Reaching a target volume per atom for Ga3In2N5 (R3m) by adjusting the biaxial strain in the (0001) plane

Which biaxial strain in the (0001) plane gives Ga3In2N5 (R3m) a volume per atom of 12.979 Å³? We accept any result within 0.030 Å³. To find out, we run SevenNet-l3i5+D3(BJ) calculations in SevenNet 0.13.0. Only the following settings can be chosen for a run: -1, 0, +1 and +2 %.

The first run is at +2 %. It gives 13.562 Å³. The current value is too high. Here the physics helps, since stretching a crystal usually gives it more volume. The next setting is therefore +1 %. It gives 13.372 Å³. A linear estimate from the last two runs points to about -1.1 %. We cannot use that exact value. The closest setting is -1 %, and it gives 12.991 Å³. This is within the tolerance. So the search stops here.